This memo records a search for the share of Sn replaced by C at which Si2Sn (Cm) has a bulk modulus of 67.0 GPa, within 4.0 GPa, using PET-OMAD-S in UPET 0.3.1. Only the settings 0, 25, 50, 75 and 100 % can be run.

The search starts at 100 %, which gives 142.9 GPa. The extreme setting used first gave a value above the target, so the search continues on one side only, with 50 %. The result is 98.5 GPa. Drawing a straight line through the last two points puts the target near 15 %. The run at 25 %, the closest available setting, gives 81.7 GPa. By a linear estimate, the target lies at about 3 %. Running at the nearest available setting, 0 %, gives 65.5 GPa. The target of 67.0 GPa is met within tolerance, and the search stops here.